Calculations with HSE06@PBE in GPAW 26.7.0 were run one candidate at a time to find which of 11 crystals of three elements had a band gap of 3.9 eV, within 0.1 eV. The calculations started from crystal structures that had been relaxed with rev-vdW-DF2. For all candidates, the mean atomic mass was available in advance, as listed in the following table.

| candidate | mean atomic mass (u) |
|---|---|
| InB7N8 (Cmm2) | 18.9 |
| MgGeO2 (Cm) | 32.2 |
| GaBS2 (P-6m2) | 36.2 |
| Pt2SeS3 (P3m1) | 94.2 |
| Bi2TeSe2 (R-3m) | 140.7 |
| AlB3As4 (Pmm2) | 44.9 |
| Ge7SnSe8 (Cm) | 78.7 |
| PtBrCl (Cc) | 103.5 |
| CdSn5O6 (P4mm) | 66.8 |
| In2SeS (R3m) | 85.2 |
| MgSn2O3 (P4/nmm) | 51.6 |

Among crystals of three elements, earlier results indicated that the band gap was mostly smaller where the mean atomic mass was higher. The search was guided by this.

The search began with MgGeO2. Its band gap was calculated as 2.1 eV.

Because the last result was too low, InB7N8, with a lower mean atomic mass of 18.9 u, was calculated next and gave 3.9 eV.

This crystal met the requirement, and no further candidates were checked.